For K2Se (antifluorite), the band gap is to be brought to 2.12 eV, within 0.01 eV, by varying the biaxial strain in the (001) plane. Calculations with PBEsol in Quantum ESPRESSO supply the values. No setting other than 0, +1.2, +2.4 and +3.6 % is available for a run.

The first run, at +2.4 %, gives 2.04 eV. A second point is needed, as the first is too low and says nothing about the trend. At 0 % the value is 2.13 eV. The target was 2.12 eV. This result is within the tolerance, so no further run is needed.